Screening crystals of space group Cm that contain oxygen by density

Target: a density of 4.646 g/cm³, within 0.100 g/cm³, among 10 crystals of space group Cm that contain oxygen. Candidates were calculated one by one with PET-MAD-S 1.6+D3(BJ) in UPET.

Known values of the mean atomic mass for the candidates are as follows.

| candidate | mean atomic mass (u) |
|---|---|
| HfTi3O8 | 38 |
| W3MoS6O2 | 73 |
| MgZnO2 | 30 |
| ZrTi3O8 | 30 |
| Mg3Zn5O8 | 33 |
| TaVCdO6 | 49 |
| CaNbVO6 | 31 |
| WMoO4 | 57 |
| NbVO5 | 32 |
| Al3GaO6 | 25 |

Earlier results for crystals of space group Cm that contain oxygen suggest that the density is mostly higher where the mean atomic mass is higher, and the search uses this as a guide. For NbVO5, the first candidate, the density is 4.077 g/cm³. That is too low, so next is a crystal with a higher mean atomic mass: HfTi3O8, at 38 u. It gives 4.988 g/cm³. A straight line through the last two results puts the target at a mean atomic mass of about 36 u. Of those left, Mg3Zn5O8 comes nearest (33 u), and it gives 4.695 g/cm³. This is the crystal sought, so the search ends here.